### Tuning the Debye temperature of SrS (rock salt) by share of S replaced by Te

This section asks which share of S replaced by Te gives SrS (rock salt) a Debye temperature of 213.67 K, within 5.00 K, and answers it with PET-OMAD-S calculations in UPET. Calculations can be done at 0, 25, 50, 75 and 100 % and at no other setting.

The first run, at 0 %, gives 324.53 K. A value that is too high at the outermost setting leaves a single direction open. The search therefore continues with 50 % and obtains 255.73 K. A straight line through the two latest results crosses the target near 81 %. The closest available setting is 75 %, and it yields 229.67 K. A straight line through the last two runs reaches the target at about 90 %. The nearest setting available is 100 %, which gives 202.64 K. The search ends without a setting within the tolerance. Between 75 % and 100 %, which are adjacent, the result crosses 213.67 K, and 100 % comes closest with 202.64 K. Interpolating linearly between them gives roughly 90 %.